For 15 crystals that contain aluminium, the aim is to find one with an effective electron mass of 0.45 mₑ (tolerance 0.06 mₑ). The effective electron mass was obtained one candidate at a time, using r2SCAN in VASP. Values of band gap known from earlier calculations are listed below for each candidate:

```
candidate,band gap (eV)
LuAlGa2S6 (R3),1.578
TaNbAl2O8 (C2),3.257
Al4As2PN (Cm),0.398
AlCd2AgTe4 (Amm2),0.627
Al2GaIn5Te8 (C2),0.517
LaTiAlPbO6 (F-43m),2.930
Al5GaSbAs3P2 (Cm),1.225
YScAl2N4 (P2/m),1.040
HfAlAu (half-Heusler),0.817
MgAlIn3CdS8 (R3m),2.224
Sc3AlGaN5 (I4mm),0.743
Y2AlGaO6 (R3),4.249
LuScAl2Se6 (P2_1/c),0.820
Al3GaAg4S8 (C2),2.225
AlGaInSb3 (Pm),0.555
```

Earlier results for crystals that contain aluminium indicate that those with a larger band gap mostly have a larger effective electron mass, and the choice was guided by this.

1. The search begins with LaTiAlPbO6. Its effective electron mass comes out as 1.51 mₑ.
2. As the result is above the target, LuAlGa2S6 was chosen next for its smaller band gap (1.578 eV). This gives 0.26 mₑ.
3. The linear estimate based on the last two points gives a band gap of about 1.784 eV. Among the candidates not yet calculated, MgAlIn3CdS8 is closest at 2.224 eV. It gives 0.45 mₑ.

The result lies within tolerance, so this is the crystal being searched for.